Exercise: search 12 crystals that contain aluminium for a band gap of 1.35 eV. The tolerance is 0.20 eV. We calculate one candidate at a time with LDA in CP2K. Before these calculations, all structures had been relaxed with PBEsol. We already have the mean atomic mass for each crystal. It is shown in the table.

```
candidate,mean atomic mass (u)
TiAl2Bi3O9 (P4/mmm),58.2
AlGaInN3 (Cc),42.3
Al2MoB2 (Imm2),34.3
Sc2AlGaSiO8 (Cm),26.4
TiAl4Ag2Mo (P4/mmm),58.4
Sc2Al2InN5 (R-3m),32.9
Al7BN8 (Cm),19.5
AlFeBi2O6 (R3),59.7
Ga3AlAs4 (R3m),67.0
ScAl3O6 (P-3m1),22.2
Al3GaB2As6 (P31m),51.8
Al2Ga3AsP4 (Cm),46.2
```

For crystals that contain aluminium, earlier results link the mean atomic mass to the band gap. A higher mean atomic mass mostly comes with a smaller band gap. The search follows this trend.

We start with AlFeBi2O6. The calculation gives 0.87 eV.

That value is too low. A lower mean atomic mass should help, so we try Al3GaB2As6 (51.8 u). The result is 0.53 eV.

The rule of thumb fails for Al3GaB2As6. Its result lies further from the target. The mean atomic mass is only a rough guide, and we continue. We are below the target. We therefore move to a lower mean atomic mass. The candidate AlGaInN3 has 42.3 u and gives 1.35 eV.

This lies within the tolerance. The search therefore stops at this crystal.